At what strain along [001] under uniaxial stress does the uniaxial stress of Fe3Ni (Cu3Au type) reach -0.6 GPa, to within 0.1 GPa? This question is addressed here by calculations with EAM in LAMMPS 22 Jul 2025. The set of settings at which calculations were possible is limited to -1, -0.5, +0.5 and +1 %.

The search begins at +0.5 %, where the value obtained is 0.4 GPa.

The search has so far produced a value that is too high. As more stretching needs more tensile stress, the next run is made at -1 %, which returns -0.6 GPa.

With this result inside the tolerance, the search is complete after two runs.